## Matching the lattice parameter a of TiCu (WC type) to a goal through the pressure

The question here is at which pressure the lattice parameter a of TiCu (WC type) reaches 2.577 Å, within 0.004 Å. We answer it with PBEsol calculations in Quantum ESPRESSO. The available settings are limited to 0, 2.5, 5, 7.5 and 10 GPa.

Starting at 0 GPa, the result is 2.649 Å. Our current value is too high, and pressure usually shortens the lattice parameters. The search therefore moves to 5 GPa, which gives 2.610 Å.

Drawing a straight line through the last two results, we expect the target near 9.2 GPa. We take the closest available setting, 10 GPa, and get 2.576 Å. This is close enough to the target, and no further runs are needed.